The task is to find, among 13 sheets that contain chlorine, a crystal whose ionisation energy is 7.105 eV within 0.100 eV. Each candidate is calculated in turn with PBEsol, using VASP 6.6.1. The following table lists the band gap of the candidates, as found in earlier calculations.

```
candidate     band gap (eV)
MgNiBr3Cl             0.806
ZnCdCl4               4.121
LaCl3                 4.806
BiClO                 2.715
Zn3SiPb2Cl18          1.523
Zn3Si2PbCl18          1.463
ZrHfP2ICl             1.067
Cd3SiPb2Cl18          1.525
BiSbCl6               2.805
InCl3                 3.967
AgCl                  1.874
Hg3SiPb2Cl18          1.344
Bi2PICl2              1.211
```

Previous results for sheets that contain chlorine suggest that a larger band gap generally accompanies a higher ionisation energy. The choice of candidate is guided by this.

For the first candidate, LaCl3, we obtain an ionisation energy of 8.253 eV.

To bring the value down, we move to BiSbCl6, whose band gap of 2.805 eV is smaller. Its result is 7.128 eV.

This crystal is therefore the one we wanted, found after two runs.